Finding the share of Ca replaced by Ag at which Ca (fcc) reaches a target density

Goal: find the share of Ca replaced by Ag that gives Ca (fcc) a density of 2.898 g/cm³, to within 0.400 g/cm³. Method: PW91 in GPAW. Runs are possible only at 0, 25, 50, 75 and 100 %.

The first run is at 0 %. It gives 1.590 g/cm³. As the first run was made at an end of the range and fell short, there is just one direction left to explore. Trying 50 % gives 4.812 g/cm³. The linear estimate from the last two runs is about 20 %. We take 25 %, the closest available setting. The result is 2.958 g/cm³. Close enough. The search stops after three runs.